Using VASP with LDA, runs for ZnGeN2 (R3m) at different values of biaxial strain in the (0001) plane are made until the density comes within 0.010 g/cm³ of 6.076 g/cm³. Available settings for the runs: -1.6, -0.8, 0, +0.8 and +1.6 %, and no others.

At 0 %, the first calculation returns 6.142 g/cm³. Current result is too high, and stretching a crystal usually lowers its density. That points to +0.8 %, which comes out at 6.071 g/cm³. That is within tolerance, so the search stops here.